The elastic constant C11 is to be calculated with SevenNet-l3i5 in SevenNet 0.13.0, one crystal at a time, until one of 13 crystals of space group P4/mmm is found with a value of 292.86 GPa, within 10.00 GPa.

Earlier calculations give the mean nearest-neighbour distance for every candidate, as the following table shows.

```
candidate,mean nearest-neighbour distance (Å)
BaMg4Si3,2.7842
Co5Pd,2.4924
TiCd2SiO6,1.9775
K2TaNbS6,2.6323
BaCa4Si3,2.9904
VCu2Ge,2.5619
Sc2V2CuIr,2.7102
LaTiAl2O6,1.9865
NbCo2Ru,2.6520
BaSrTa2O6,2.2111
Mg3Ag2P2Te,2.8038
Ba2TaRuO6,2.1741
NiAuSn4,2.7838
```

Earlier results for crystals of space group P4/mmm show that those with a larger mean nearest-neighbour distance mostly have a lower elastic constant C11. This guides the choice of the next candidate.

TiCd2SiO6 is calculated first, and its elastic constant C11 is 350.06 GPa.

Because the last result exceeds the target, Ba2TaRuO6 is taken next for its larger mean nearest-neighbour distance of 2.1741 Å. Its result is 292.02 GPa.

This value satisfies the tolerance, and the search among the crystals stops with this one.